The aim here is to find at which strain along [110] under uniaxial stress the volume per atom of Ni3Pt3Sn2 (P-4m2) comes to 14.265 Å³, within 0.007 Å³. I answer this with PBEsol calculations in Quantum ESPRESSO 7.5. Calculations can be carried out only at the following settings: -2.4, -1.6, -0.8 and 0 %.

I started the search at 0 %, which gave 14.358 Å³. The value obtained so far was too high. Since stretching a crystal usually gives it more volume, I chose -1.6 % as the next setting, which gave 14.269 Å³. This is close enough to 14.265 Å³ to fall within the tolerance, so no further runs were needed.